The question addressed here is at which biaxial strain in the (001) plane the density of CaF2 (fluorite) reaches 3.02 g/cm³, within 0.01 g/cm³, and calculations with UPET at the PET-OMat-S level are used to answer it. It should be kept in mind that the available settings are limited to 0, +1.5, +3 and +4.5 %.

The search begins at 0 %, where the result is 3.09 g/cm³. The result so far was too high, and since stretching a crystal usually lowers its density, the next run used +1.5 %, which gave 3.02 g/cm³. The result is therefore close enough to the target, and the search concluded after two runs.